## Screening of crystals that contain sulfur by minimum direct gap

Using HSE06@PBE in GPAW 26.7.0, the minimum direct gap of 12 crystals that contain sulfur is calculated one candidate at a time until one lies within 0.1 eV of 2.2 eV. The structures used here had been relaxed with PBEsol in a previous step. Each candidate's mean atomic mass is known beforehand and is given here.

```
candidate          mean atomic mass (u)
Cd4TeSeS2 (Pm)                     90.0
LiAg2PS4 (I-42m)                   47.7
Na6S5O (P31m)                      26.2
GaInS3 (C2/m)                      56.1
La3Y3TaNbS14 (P1)                  63.9
ZrP2S6 (Fdd2)                      38.4
KNa2SbS4 (I-42m)                   41.9
KLiS2 (P6_3/mmc)                   27.5
CdHgSnSe2S2 (C2)                   93.4
Na3LiS4 (P-6m2)                    25.5
MgS (zinc blende)                  28.2
CdSnS2 (R-3m)                      73.8
```

Among crystals that contain sulfur, a higher mean atomic mass has mostly gone with a smaller minimum direct gap in earlier results, and the search uses this as a guide. A first calculation for Na6S5O gives 2.5 eV. This lies above the target. With its higher mean atomic mass of 38.4 u, ZrP2S6 is calculated next and gives 3.3 eV. Against the rule of thumb, the value for ZrP2S6 departs from the target. The mean atomic mass is therefore only a partial guide, and the search continues. Being above the target, this calls for a higher mean atomic mass. La3Y3TaNbS14, at 63.9 u, gives 2.2 eV. This crystal satisfies the tolerance and is the one looked for, and the search concludes after three runs.